Which pressure gives LaYO3 (P3m1) a lattice parameter a of 3.7694 Å, within 0.0030 Å? To find out, we calculate the lattice parameter a with PET-OMat-S in UPET 0.3.1 at several settings. The choice is restricted to 0, 2.5, 5, 7.5 and 10 GPa, since these are the only settings at which a run can be made.

Starting at 0 GPa, we find 3.8103 Å. So far the value is too high. Physics gives a clear hint here: pressure usually shortens the lattice parameters. Following that hint, we move to 5 GPa and obtain 3.7811 Å. A linear estimate from the last two runs puts the target near 7.0 GPa. The nearest setting we can use is 7.5 GPa, and it gives 3.7689 Å. This result lies within the tolerance, which completes the search.